## Searching among crystals that contain tin for a chosen Debye temperature

This section searches 12 crystals that contain tin for one with a Debye temperature of 488.55 K, to within 20.00 K. Candidates are calculated one at a time with MACE-MPA-0 in MACE 0.3.16. Earlier calculations give the volume per atom for each candidate, as shown in the following table.

\begin{tabular}{lrr}
\hline
candidate & structure & volume per atom (Å³) \\
\hline
SnPb2Se4 & Ama2 & 31.1 \\
Sr2TiSnO6 & Fm-3m & 13.0 \\
Si3SnO8 & P1 & 19.2 \\
HfSn3Se8 & Cmmm & 26.8 \\
Ba3GeSnB6O16 & P1 & 12.8 \\
Ti5GeSnC5 & Cm & 11.8 \\
Ba3TiSn2O9 & P4/mmm & 14.1 \\
GeSn2S3 & P-3m1 & 23.4 \\
SiSn2Pb & R3m & 32.8 \\
Ba3Ti2SnO9 & Cm & 13.6 \\
NiSnSe & P2\_13 & 18.9 \\
Ba3SnO & Pm-3m & 33.2 \\
\hline
\end{tabular}

Among crystals that contain tin, earlier results show that those with a larger volume per atom mostly have a lower Debye temperature. This trend guided the choice of candidates.

The first calculation is made for HfSn3Se8 and gives 136.93 K. Since the result lies below the target, the next candidate should have a smaller volume per atom. This is Ti5GeSnC5, with 11.8 Å³, and its calculation gives 562.45 K. A straight line through the last two results puts the target at a volume per atom of about 14.4 Å³. Of the remaining candidates, Ba3TiSn2O9 comes nearest, with 14.1 Å³, and it gives 497.39 K. This value meets the target within the tolerance, so this crystal is the one being looked for.